Among 15 point defects in crystals that contain bismuth, we looked for one with a change in volume per atom of -0.6 %, allowing 0.1 %, and evaluated the candidates one by one with PBE+D3(BJ) in VASP. From earlier calculations, the candidates have the following values of distance to the site's neighbours.

| candidate | crystal structure | defect | mean distance to neighbours (Å) |
|---|---|---|---|
| BiSe | P-3m1 | Cl-doped, cell of 36 atoms | 2.96 |
| BiSbSe2I2 | Pmn2_1 | As-doped, cell of 24 atoms | 2.77 |
| BiI | C2/m | Te-doped, cell of 24 atoms | 2.96 |
| BiSbTe2 | P3m1 | As-doped, cell of 36 atoms | 2.82 |
| Bi4Se3 | R-3m | S-doped, cell of 28 atoms | 2.79 |
| YBiTe3 | R3m | 8.33% I, +0.8% biaxial strain in the (0001) plane | 3.36 |
| Bi2Sb2Se3S3 | Pm | 8.33% P | 2.67 |
| Bi2Se3 | R-3m | 8.33% Cl, −1% biaxial strain in the (0001) plane | 2.90 |
| Bi2TeSe2 | R-3m | 25% As | 2.82 |
| BiBr3 | P-31m | 16.7% Te | 3.02 |
| BiSb3Te5Se | R3m | I-doped, cell of 40 atoms | 3.20 |
| VBiS4 | P-6m2 | Cd-doped, cell of 24 atoms | 2.63 |
| Bi3Sb3Te5Se4 | Cm | Cl-doped, cell of 30 atoms | 3.18 |
| BiSb3Te5S | R3m | As-doped, cell of 40 atoms | 2.78 |
| BiSb2Te3 | P3m1 | Cl-doped, cell of 36 atoms | 2.97 |

Earlier results for point defects in crystals that contain bismuth show that those with a larger distance to the site's neighbours mostly have a larger change in volume per atom, which guides the choice among these candidates. A first calculation for Te-doped BiI yields a change in volume per atom of -1.6 %. The result is under the target, so the next choice was BiBr3 with 16.7% Te, with its larger distance to the site's neighbours of 3.02 Å. It gives -0.6 %. With this the target of -0.6 % is met within the tolerance, and this crystal is the answer.